## Finding the biaxial strain in the (100) plane at which NiAg2Hg (C2/m) has the desired Fermi velocity

To find the biaxial strain in the (100) plane at which NiAg2Hg (C2/m) has a Fermi velocity of 6.66 ×10⁵ m/s (within 0.02 ×10⁵ m/s), I ran PBE calculations in GPAW. The set of possible settings is fixed: -1.6, -0.8, 0, +0.8 and +1.6 %.

I started at 0 %, which gives 6.52 ×10⁵ m/s.

The result lies below the target, so a second point is needed to find the direction. At -0.8 % the value is 6.67 ×10⁵ m/s.

That is within the tolerance, so the search stops here.

Between the calculated points, 6.66 ×10⁵ m/s would be hit at about -0.747 %.